## Search over biaxial strain in the (100) plane for a target minimum direct gap in CsRbSn2Br6 (P4/mmm)

At which biaxial strain in the (100) plane does CsRbSn2Br6 (P4/mmm) reach a minimum direct gap of 0.739 eV, to within 0.009 eV? This is settled by r2SCAN calculations run in VASP 6.6.1. We can run at 0, +1, +2 and +3 %, with nothing in between.

A first run is made at +2 % and gives 0.798 eV.
The value lies above the target. Since one run cannot tell which direction helps, a second is made at +1 %, with 0.740 eV.
This meets the tolerance. Search finished.